The aim here is to find the biaxial strain in its plane at which the maximum zone-centre phonon frequency without LO shift of HfTeSe (single layer) reaches 192 cm⁻¹, within 3 cm⁻¹. The calculations use PBEsol in VASP 6.6.1. The settings available for the runs were 0, +1.5, +3 and +6 %, and no others.

Starting with 0 %, we get 211 cm⁻¹. With the first run at an extreme setting and its value too high, every remaining setting lies on one side of it. Of these, we take +1.5 % next, and it gives 204 cm⁻¹. From the last two runs, a linear estimate gives about +4.1 %. We take the nearest available setting, +3 %, and obtain 197 cm⁻¹. The last step went the right way but not far enough, so we go further, to +6 %. It gives 184 cm⁻¹. The settings +3 % and +6 % are neighbours, and the target of 192 cm⁻¹ lies between their results, yet neither result falls within the tolerance. The closer of the two is +3 %, with 197 cm⁻¹. A straight line between the two results reaches 192 cm⁻¹ at about +4.2 %.

The runs discussed so far are summarised below in the order in which they were performed.

```
strain (%)	max. phonon at Γ, no LO shift (cm⁻¹)
0	211
1.5	204
3	197
6	184
```